Which pressure gives CaZn2O3 (P3m1) the lattice parameter c we want?

I want the lattice parameter c of CaZn2O3 (P3m1) to come to 8.4776 Å, within 0.0050 Å, and I search for the pressure that achieves this with rigid-ion Morse calculations in LAMMPS. You can choose among 0, 3, 6 and 12 GPa, since these are the settings at which runs can be done.

The first calculation is at 3 GPa. It gives 8.5044 Å. The value so far is too high. Since pressure usually shortens the lattice parameters, I know which side to search on, and I try 6 GPa next. It gives 8.4771 Å. That is within the tolerance, which ends the search.